# Tuning the minimum direct gap of YScAlN3 (P3m1) by biaxial strain in the (0001) plane

This search determines the biaxial strain in the (0001) plane that brings the minimum direct gap of YScAlN3 (P3m1) to 2.432 eV, within 0.008 eV. Calculations use HSEsol and are performed in VASP. Atomic positions and cell parameters were taken from a preceding PBEsol relaxation. Runs are available only at the following settings: -3, -2, -1 and 0 %.

Run 1, at −3 %: 2.374 eV. First run: boundary setting, value too low. Consequently only one direction is open. The next run, with −1 %, returns 2.486 eV. Assuming a linear dependence between the last two runs gives −2.0 %. The closest setting available, −2 %, yields 2.434 eV. This value lies within the tolerance around the target of 2.432 eV, so the search stops here.